Target volume per atom: a search through crystals that contain zirconium

Among 12 crystals that contain zirconium, one with a volume per atom of 23.8 Å³ is sought. The tolerance is 0.7 Å³. Calculations use PBE in the unnamed code and cover one candidate per run. Known mean atomic masses of the candidates:

```
candidate  structure  mean atomic mass (u)
ZrC         P6_3/mmc                  51.6
ZrHf2Ge3      P4/mmm                 111.0
ZrPbO4        P6/mmm                  60.4
ZrTaN         P4/nmm                  95.4
Zr4ZnPd        F-43m                  89.4
YZr3        P6_3/mmc                  90.6
Zr3SnSe       P4/mmm                  94.3
KZr2Cl6        P-3m1                  48.2
ZrF2        I4_1/amd                  43.1
ZrPd3Ge2      P4/mmm                  92.6
Zr2In3          R-3m                 105.4
SrZr2O3       I4/mmm                  53.0
```

Among crystals that contain zirconium, a higher mean atomic mass mostly goes with a larger volume per atom. Earlier results show this. The search uses it as a guide.

The first calculation is for ZrF2. The result is 13.0 Å³. The result falls short. The search moves to a higher mean atomic mass. The candidate is Zr4ZnPd, at 89.4 u. The result is 21.0 Å³. The last two results define a straight line. It reaches the target near a mean atomic mass of 105.6 u. Zr2In3 is the nearest candidate left, at 105.4 u. It gives 24.2 Å³. This crystal matches the target of 23.8 Å³. The search is complete after three runs.